Which of 15 crystals of four elements has a maximum zone-centre phonon frequency without LO shift of 706 cm⁻¹, within 20 cm⁻¹? We calculate the maximum zone-centre phonon frequency without LO shift candidate by candidate with PBEsol in the unnamed plane-wave code.

We take the volume per atom of each candidate from earlier calculations and collect it in the table below.

```
candidate,structure,volume per atom (Å³)
HfSiN2O,Cc,15.1
Sc4GaInN6,Pm,11.1
Sn3TeSeS,P3m1,26.8
AlGaCu2O4,R-3m,10.4
LuYTa2O8,C2,11.9
Nb2VCN2,P-6m2,10.1
AlGa3InN5,R3m,12.0
VMoSiC,P3m1,11.7
AlAgPtRu,F-43m,14.6
ZrTiMoN3,I4mm,10.4
CsRbPb2Cl6,Pmn2_1,31.4
MgZn4SeS4,R3m,20.5
Be2Cd2Te3Se,C2,25.8
Al3CuP2Te2,P-4m2,23.4
MgGePN,P3m1,16.7
```

Among crystals of four elements, a larger volume per atom has mostly gone together with a lower maximum zone-centre phonon frequency without LO shift in earlier results, and the search makes use of this. For AlAgPtRu, the first candidate, we obtain a maximum zone-centre phonon frequency without LO shift of 255 cm⁻¹. Too low. Next comes Nb2VCN2, with a smaller volume per atom of 10.1 Å³. We obtain 695 cm⁻¹. That is within the tolerance, so the search has found its crystal.